## Matching a chosen longitudinal speed of sound within a set of crystals of space group Fmmm

We calculate the longitudinal speed of sound of 12 crystals of space group Fmmm with PET-OMat-S in UPET 0.3.1, one candidate at a time, until one comes within 0.1 km/s of 5.8 km/s.

From earlier calculations, the volume per atom of every candidate is already known:

```
candidate,volume per atom (Å³)
Nb6W,18.0
Co7Pd,11.5
NbW4,16.5
Rb2Bi3,43.8
ZrMoSi,16.6
Ta6W,17.9
CoNiB,8.6
TaAl2Co,14.8
Hf3Co4Ni2Si6,13.4
Fe3Co2,11.4
WMo6,15.8
PdPt3S4,19.1
```

Previous results for crystals of space group Fmmm show longitudinal speed of sound mostly decreasing as volume per atom increases, so the candidates are chosen with that in mind.

The first candidate is Nb6W, and its longitudinal speed of sound comes out at 4.7 km/s. That is too low, so we move to a crystal with a smaller volume per atom: Fe3Co2, at 11.4 Å³. It gives 5.8 km/s. So Fe3Co2 is the crystal we were looking for, with a value of 5.8 km/s, found in two runs.